The aim is to find the strain along [0001] under uniaxial stress at which the mean nearest-neighbour distance of Cd2SeS (P3m1) reaches 2.5807 Å, within 0.0006 Å. Calculations with PET-MAD-S 1.6 in UPET 0.3.1 are used to answer this. Calculations are available only at the settings 0, +1, +2 and +3 %.

At 0 %, the first calculation yields 2.5742 Å. It is established that stretching a crystal usually moves its atoms apart. Since the value so far is too low, the search moved to +2 %, where the calculation gave 2.5810 Å. That result is within the tolerance, and the search is complete after two runs. If the results are interpolated, the setting that gives exactly 2.5807 Å is about +1.91 %.